Our goal is an ionisation energy of 4.908 eV, within 0.040 eV, among 11 films that contain antimony. We run PBE in SIESTA on one candidate at a time.

From earlier calculations we already know the mean nearest-neighbour distance of every candidate. The values are collected here:

| candidate | crystal structure | film | mean nearest-neighbour distance (Å) |
|---|---|---|---|
| ZnSnSb2(110) | – | 9 Å, Sb at the surface | 2.73 |
| AlGaSbP(11-20) | P3m1 | 6.2 Å | 2.45 |
| ZnSnSbAs(110) | – | 9 Å, As at the surface | 2.62 |
| AlGaSbAs(11-20) | P3m1 | 6.3 Å | 2.54 |
| In3SbP2(11-20) | P3m1 | 6.6 Å | 2.64 |
| Lu2Sc2BiSb2P(11-20) | – | 9 Å, P at the surface | 2.75 |
| InSb(110) | zinc blende | 9.4 Å | 2.87 |
| Ga2SbP(11-20) | P3m1 | 4.1 Å | 2.42 |
| AlGa2Sb2As(010) | Imm2 | 8.6 Å | 2.60 |
| Lu2Sc2BiSb2As(11-20) | – | 9 Å, As at the surface | 2.82 |
| GaSb(110) | – | 13 Å, Sb at the surface | 2.69 |

Within films that contain antimony, earlier results link the two properties. Crystals with a larger mean nearest-neighbour distance mostly have a lower ionisation energy, and we pick the next candidate with this in mind. First we calculate Lu2Sc2BiSb2P(11-20) and get 3.883 eV. Since the result is too low, the next candidate should have a smaller mean nearest-neighbour distance. We take Ga2SbP(11-20) (2.42 Å) and get 5.208 eV. Fitting a straight line to the last two results gives a mean nearest-neighbour distance of about 2.49 Å. The best match left is AlGaSbP(11-20) (2.45 Å), which comes out at 4.926 eV. This is the one we were looking for, found after three runs.